At which strain along [100] under uniaxial stress does the mean nearest-neighbour distance of Au7Pd (Cmmm) come to 2.833 Å, within 0.004 Å? Calculations with EAM in LAMMPS answer this. Only the settings -3, -2, -1 and 0 % are available for this search.

The search begins at 0 %, which yields 2.853 Å. The value so far is too high. Since stretching a crystal usually moves its atoms apart, the search moves to -1 %, which gives 2.831 Å. This lies within the tolerance, so the search stops here. Interpolation between the runs places exactly 2.833 Å at about -0.91 %.